**Adjustment of the strain normal to the plane of Re (hcp) by variation of the biaxial strain in the (0001) plane**

This page records a search for the biaxial strain in the (0001) plane that gives Re (hcp) a strain normal to the plane of 0.6 %, within 0.2 %. All runs were made with PBEsol in the unnamed plane-wave code. Runs can be performed at the following settings only: -2.4, -1.2, +1.2 and +2.4 %.

A first run at -2.4 % gives 1.6 %. It is known that a crystal that is stretched in a plane usually gets thinner across it. With the current value too high, the search was therefore moved to +1.2 %, which gave -0.9 %. From a straight line through the last two results, the target is expected near -1.0 %. The run is made at -1.2 % and gives 0.7 %. The result lies close enough to the target, and no further runs are needed. In total, three runs were made.